## A search for a wanted formation energy among crystals that contain hafnium

There are 11 crystals that contain hafnium to choose from. The aim is a formation energy of -0.7479 eV/atom, within 0.0600 eV/atom. Candidates are calculated one after the other with PET-OMat-S in UPET 0.3.1. For each candidate, earlier calculations provide the mean nearest-neighbour distance. The table collects these values.

```json
[
  {"candidate": "HfNiPb", "structure": "half-Heusler", "mean nearest-neighbour distance (Å)": 2.6856},
  {"candidate": "ZrHfZn6", "structure": "I4mm", "mean nearest-neighbour distance (Å)": 2.7650},
  {"candidate": "HfTi2VSi4", "structure": "Pmmm", "mean nearest-neighbour distance (Å)": 2.5838},
  {"candidate": "HfAl3Co4", "structure": "Im-3m", "mean nearest-neighbour distance (Å)": 2.5459},
  {"candidate": "HfAg3", "structure": "Cu3Au type", "mean nearest-neighbour distance (Å)": 2.9968},
  {"candidate": "Zr2HfCN2", "structure": "I4/mmm", "mean nearest-neighbour distance (Å)": 2.2919},
  {"candidate": "HfTiSi2", "structure": "Pmn2_1", "mean nearest-neighbour distance (Å)": 2.5336},
  {"candidate": "HfNi2Sb", "structure": "P6_3/mmc", "mean nearest-neighbour distance (Å)": 2.5894},
  {"candidate": "BaHfAs2", "structure": "R-3m", "mean nearest-neighbour distance (Å)": 2.9002},
  {"candidate": "ScHf3N4", "structure": "Pm-3m", "mean nearest-neighbour distance (Å)": 2.2627},
  {"candidate": "Li2HfNiS4", "structure": "P2/m", "mean nearest-neighbour distance (Å)": 2.4021}
]
```

Within crystals that contain hafnium, crystals with a larger mean nearest-neighbour distance mostly show a higher formation energy. This comes from earlier results. It guides which candidate we try.

The first candidate is HfAl3Co4. Its formation energy comes out at -0.5335 eV/atom. This result is too high. A crystal with a smaller mean nearest-neighbour distance is tried next. That is Li2HfNiS4, with a mean nearest-neighbour distance of 2.4021 Å. It gives -1.1428 eV/atom. A straight line through the last two results puts the target at a mean nearest-neighbour distance of about 2.4953 Å. Among the remaining candidates, HfTiSi2 comes nearest, at 2.5336 Å. It gives -0.7841 eV/atom. This value is close enough to -0.7479 eV/atom. The search is complete after three runs.